**Finding the strain along [110] under uniaxial stress that gives GaAs (zinc blende) a chosen density**

Using Tersoff in LAMMPS, we look for the strain along [110] under uniaxial stress that brings the density of GaAs (zinc blende) to 5.289 g/cm³, within 0.006 g/cm³. We restrict the search to -2.4, -1.2, 0, +1.2 and +2.4 %, since these are the only settings at which a run is possible.

The first run, at +2.4 %, gives 5.267 g/cm³. The last value is too low, and stretching a crystal usually lowers its density. So we step to 0 %, where the calculation returns 5.319 g/cm³. We fit a straight line to the last two runs and read off about +1.4 %. The run at +1.2 %, nearest to that, gives 5.292 g/cm³. That value lies close enough to the target, 5.289 g/cm³, and we stop after three runs.